At which biaxial strain in the (001) plane does the volume per atom of Zr3HfO8 (Pm) reach 12.175 Å³, within 0.030 Å³? We answer this with MACE-MPA-0+D3(BJ) calculations in MACE 0.3.16. Calculations are available only at -2.4, -1.2, 0, +1.2 and +2.4 %.

Starting at 0 % gives 12.090 Å³. The result so far is too low. Given that stretching a crystal usually gives it more volume, +2.4 % is run next and yields 12.373 Å³. A straight line through the last two runs reaches the target at about +0.7 %. The nearest available setting, +1.2 %, gives 12.233 Å³. No setting meets the target of 12.175 Å³. It lies between the results for the neighbours 0 % and +1.2 %, both outside tolerance. +1.2 % comes closest, at 12.233 Å³, and a straight line between the two gives about +0.7 %.